The question is simple: for which pressure does the volume per atom of MgAlInO4 (R3m) come to 10.87 Å³, within a margin of 0.01 Å³? Calculations with r2SCAN in the unnamed plane-wave code supply the answer. The choice is limited, as the calculations can be carried out only at 0, 1.5, 3 and 4.5 GPa.

We begin at 1.5 GPa, which yields 11.04 Å³. At this point the value is too high. It is well established that pressure lowers the volume per atom, so 3 GPa is the sensible next step. It gives 10.95 Å³. The linear estimate from the two latest runs is about 4.3 GPa. Running at 4.5 GPa, the nearest possible setting, gives 10.87 Å³. Close enough to the target of 10.87 Å³, that result ends the search.